Target: a band gap of 1.74 eV ± 0.02 eV for MoTeS (single layer), by adjusting the biaxial strain in its plane. Calculations: HSE06@PBE, GPAW 26.7.0. Before these calculations, all structures had been relaxed with PBE. The calculations can be run at -2, -1, 0, +1 and +2 % and at no other settings.

A first run at 0 % yields 1.61 eV. This falls short of the target. A run at +2 % is needed to see which way to go, and it yields 1.24 eV. A straight line through the two latest runs hits the target near −0.7 %, so the next run is at −1 %. It gives 1.67 eV. The last step went the right way but not far enough, so the next run is at −2 %. It gives 1.73 eV. This matches the target of 1.74 eV within tolerance. The search stops after four runs.

Below is the full list of runs described above, in chronological order.

| strain (%) | band gap (eV) |
|---|---|
| 0 | 1.61 |
| 2 | 1.24 |
| −1 | 1.67 |
| −2 | 1.73 |